The goal is a minimum direct gap of 0.59 eV, within 0.03 eV. The candidates are 14 crystals that contain selenium. We calculate them one after the other with PBEsol+D3(BJ), using GPAW. We did not relax the structures with the same method. The relaxation was done before, with PBE+D3(BJ).

We already know the mean atomic mass of all candidates. The table gives it.

```json
[
  {"candidate": "InSe", "structure": "P6_3/mmc", "mean atomic mass (u)": 96.90},
  {"candidate": "As2Se3", "structure": "C2/m", "mean atomic mass (u)": 77.35},
  {"candidate": "In4Se3S", "structure": "Pm", "mean atomic mass (u)": 91.03},
  {"candidate": "Bi2TeSe2", "structure": "R-3m", "mean atomic mass (u)": 140.70},
  {"candidate": "BiSbTe2Se", "structure": "P2_1/m", "mean atomic mass (u)": 132.98},
  {"candidate": "GaSe", "structure": "P-6m2", "mean atomic mass (u)": 74.35},
  {"candidate": "Sn3SeS5", "structure": "Cm", "mean atomic mass (u)": 66.16},
  {"candidate": "SnSe2", "structure": "CdI2 type", "mean atomic mass (u)": 92.22},
  {"candidate": "Ga8Se7S", "structure": "P3m1", "mean atomic mass (u)": 71.42},
  {"candidate": "Ga4Se3S", "structure": "Pm", "mean atomic mass (u)": 68.48},
  {"candidate": "In3Se2S", "structure": "Cm", "mean atomic mass (u)": 89.08},
  {"candidate": "As2Se3", "structure": "Pnma", "mean atomic mass (u)": 77.35},
  {"candidate": "Bi2Se3", "structure": "Pnma", "mean atomic mass (u)": 130.97},
  {"candidate": "Sn3SeS5", "structure": "P3m1", "mean atomic mass (u)": 66.16}
]
```

For crystals that contain selenium, earlier results show that a higher mean atomic mass mostly goes with a smaller minimum direct gap. We use this to pick the next candidate.

Candidate 1 is In3Se2S. We get a minimum direct gap of 0.34 eV. The result is too low. Next comes a crystal with a lower mean atomic mass. We take Sn3SeS5 (Cm) (66.16 u) and get 0.99 eV. This is too high. So we pick a crystal with a higher mean atomic mass: As2Se3 (C2/m), with 77.35 u. It gives 0.58 eV. This value is close enough to 0.59 eV. We have found our crystal.